The aim is to find which of 10 crystals of two elements has a band gap of 1.2 eV, within 0.2 eV. The band gap is calculated for one candidate at a time with rSCAN in GPAW. These calculations used structures relaxed in advance with HSE06. The mean atomic mass of each candidate is already known and is listed below.

```
candidate           mean atomic mass (u)
SrS3 (Aea2)                        45.95
ZnO (wurtzite)                     40.69
SiO2 (P6_3/mmc)                    20.03
GaSb (zinc blende)                 95.74
ZrO2 (P4_2/nmc)                    41.07
LaAs2 (P2_1/c)                     96.25
ZnTe (P6_422)                      96.49
GeO2 (rutile)                      34.88
BN (zinc blende)                   12.41
GaN (zinc blende)                  41.87
```

Previous results for crystals of two elements show mean atomic mass and band gap varying in opposite directions in most cases, those with a higher mean atomic mass having a smaller band gap. This was used to direct the search. The first calculation, for LaAs2, yields a band gap of 0.3 eV. This result is too low, so a crystal with a lower mean atomic mass is taken next: GaSb, with 95.74 u. It gives 0.4 eV. To raise the result, a candidate with a lower mean atomic mass is selected: GaN (41.87 u), giving 2.3 eV. The value exceeds the target. The next candidate therefore has a higher mean atomic mass: SrS3, at 45.95 u, which gives 1.4 eV. Its value lies within the tolerance, and it is thus the crystal sought.